Target: effective electron mass of 0.33 mₑ ± 0.01 mₑ among 9 crystals that contain gallium. Candidates are calculated one by one with PBEsol in SIESTA. Structures were relaxed beforehand with r2SCAN.

The candidates and their band gaps, as found in earlier calculations, are as follows.

```
candidate           band gap (eV)
Ga2SiGeO7 (Cm)              2.695
GaInO3 (Pnma)               1.686
Ga2O3 (Pna2_1)              2.333
Sc2GaIn2N5 (R3m)            0.900
ScAl2Ga3N6 (P-4m2)          2.378
GaAlAs2 (P3m1)              1.000
YGa4N5 (C2/m)               1.464
Li4AlGa3O8 (P1)             3.683
GaIn3O6 (R3)                1.251
```

In earlier results for crystals that contain gallium, band gap and effective electron mass mostly rise together: a larger band gap goes with a larger effective electron mass. The next candidate is chosen on that basis. Run 1, YGa4N5: 0.15 mₑ. Too low. ScAl2Ga3N6, whose band gap is 2.378 eV, is larger in band gap and gives 0.28 mₑ. A linear estimate puts the target at a band gap of about 2.730 eV. Ga2SiGeO7 comes nearest with 2.695 eV and yields 0.32 mₑ. Result for Ga2SiGeO7: 0.32 mₑ, which meets the target.